Setting the mean nearest-neighbour distance of Al2SeS (single layer) by varying the biaxial strain in its plane

The aim is a mean nearest-neighbour distance of 2.4138 Å for Al2SeS (single layer), within 0.0020 Å. The biaxial strain in its plane required is searched for with PBEsol in GPAW. Calculations are available for 0, +1, +2 and +3 % only.

The first calculation, at 0 %, results in 2.3824 Å. The result is too low, and stretching a crystal usually moves its atoms apart. The next setting is therefore +2 %, for which 2.4032 Å is obtained. A straight line through the last two runs reaches the target at about +3.0 %. The nearest available setting, +3 %, gives 2.4138 Å. The target of 2.4138 Å is met within the tolerance, and the search is stopped.

All runs described above are listed below in the order in which they were made.

```
strain (%)  mean nearest-neighbour distance (Å)
0                                        2.3824
2                                        2.4032
3                                        2.4138
```